For ZrTi2Pb3O9 (Pm), we look for the biaxial strain in the (001) plane that gives a volume per atom of 13.373 Å³ within 0.030 Å³. The volume per atom is calculated with PBEsol, using VASP. Runs can be done at 0, +1.2, +2.4 and +3.6 %, and at no other setting.

Run 1 is at 0 % and gives 13.172 Å³. At this point the result is too low. It is known that stretching a crystal usually gives it more volume. Applying this, the next setting is +2.4 %, and the run gives 13.575 Å³.

A straight line through the last two runs reaches the target at about +1.2 %. The nearest available setting is +1.2 %, and it gives 13.364 Å³. This is within the tolerance, so the search ends.